## Finding the strain along [001] under uniaxial stress at which VAlFe2 (Heusler) reaches a target maximum zone-centre phonon frequency without LO shift

To find the strain along [001] under uniaxial stress that brings the maximum zone-centre phonon frequency without LO shift of VAlFe2 (Heusler) to 414.0 cm⁻¹ (tolerance 3.0 cm⁻¹), we ran a series of r2SCAN calculations in the unnamed plane-wave code. Only the settings -4.5, -3, -1.5 and 0 % are accessible in the present set of runs.

The first run, at −1.5 %, gives 406.4 cm⁻¹. To establish a direction after this too-low value, we calculated at −4.5 %, obtaining 434.5 cm⁻¹.

From a straight line through the two most recent points, the target lies at roughly −2.3 %. At −3 %, the closest setting available, we obtain 419.7 cm⁻¹. Between the adjacent settings −3 % and −1.5 % the result passes through the target of 414.0 cm⁻¹, yet neither falls within the tolerance. −3 % gives the nearest value, 419.7 cm⁻¹. Interpolating linearly, the target would be met at about −2.4 %.